### YSc2Ga2N5 (Imm2): determination of the strain along [001] under uniaxial stress required for a specified density

At what strain along [001] under uniaxial stress does YSc2Ga2N5 (Imm2) have a density of 5.896 g/cm³, within 0.005 g/cm³? This is determined by calculation, using LDA in the unnamed code. The settings that can be calculated are -1.6, -0.8, 0, +0.8 and +1.6 %. Values in between cannot be run.

A first calculation at 0 % yields 5.874 g/cm³. It is known that stretching a crystal usually lowers its density. As the present value is too low, the next run uses -1.6 %, which returns 5.925 g/cm³. The last two runs, joined by a straight line, point to about -0.69 %. The run at -0.8 %, the nearest available, gives 5.899 g/cm³. The result is within tolerance of the target of 5.896 g/cm³, and the search closes here.